Finding the biaxial strain in the (001) plane that gives InP (zinc blende) a desired density

To find out which biaxial strain in the (001) plane gives InP (zinc blende) a density of 4.762 g/cm³, within 0.005 g/cm³, we carry out a series of Vashishta calculations in LAMMPS. Calculations are available only at the following settings: -0.75, 0, +0.75 and +1.5 %.

A first calculation at 0 % yields 4.792 g/cm³. With the result too high, we can rely on a simple physical fact: stretching a crystal usually lowers its density. The setting that this suggests next is +0.75 %, and it gives 4.761 g/cm³. This is close enough to 4.762 g/cm³ to end the search, which took two runs in total.